### Finding the biaxial strain in the (001) plane at which Si2SnO6 (C2) reaches a given density

The target is a density of 3.47 g/cm³ for Si2SnO6 (C2), within 0.01 g/cm³, and the setting to find is the biaxial strain in the (001) plane. The runs used rigid-ion Morse in LAMMPS. The setup allows runs at -2.25, -1.5, -0.75 and 0 % and at no other settings.

The first setting is 0 %. The result is 3.37 g/cm³. The value so far is too low. Since stretching a crystal usually lowers its density, the next run was -1.5 %, which gave 3.47 g/cm³. This lies within the tolerance of the target, which ends the search.